The task is to find, among 14 crystals of space group P4mm, one with a transverse speed of sound of 2.36 km/s, give or take 0.10 km/s. Each candidate is calculated in turn with PBE in VASP. Previous work has computed the volume per atom for each candidate. The table collects these values.

```
candidate  volume per atom (Å³)
NbCr2MoN2                  11.0
Rb2Na2PBr                  34.0
AlCoAgPt                   14.4
K2Ca2SbAs                  36.8
BaCa2AsP                   36.7
MoTeO6                     14.0
Sr2HfTiO6                  13.3
Cs2Na2TeS                  36.1
K2Ca2BiAs                  37.8
Ti2SnPbO6                  14.1
Cs2Na2PBr                  36.7
MnAlCoCu                   12.6
K2Na2PBr                   31.7
K2Ca2AsP                   32.9
```

For crystals of space group P4mm, the volume per atom and the transverse speed of sound tend to move in opposite directions. Earlier results show that a larger volume per atom mostly means a lower transverse speed of sound. The search follows that hint.

We start with MoTeO6. The calculation gives 4.68 km/s.

The result is too high. The next pick is K2Ca2BiAs, with a larger volume per atom of 37.8 Å³. It returns 1.72 km/s.

A straight line through the last two results puts the target at a volume per atom of about 32.7 Å³. Of the candidates left, K2Ca2AsP comes nearest, at 32.9 Å³. It gives 2.21 km/s.

By a linear estimate, the target sits at a volume per atom of about 31.4 Å³. The best match left is K2Na2PBr, whose volume per atom is 31.7 Å³. The calculation gives 1.90 km/s.

The result for K2Na2PBr moved away from the target, against the rule of thumb. So the volume per atom is not all that counts. The search goes on. Since the value is too low, the next candidate has a smaller volume per atom: AlCoAgPt with 14.4 Å³, giving 1.68 km/s.

The guide misleads here. The result for AlCoAgPt moved away from the target, showing that the volume per atom is not everything. We keep going. To raise the result, the next candidate is Ti2SnPbO6, whose volume per atom of 14.1 Å³ is smaller. It gives 2.42 km/s.

The result for Ti2SnPbO6 is 2.42 km/s, which meets the target of 2.36 km/s. The search needed six runs.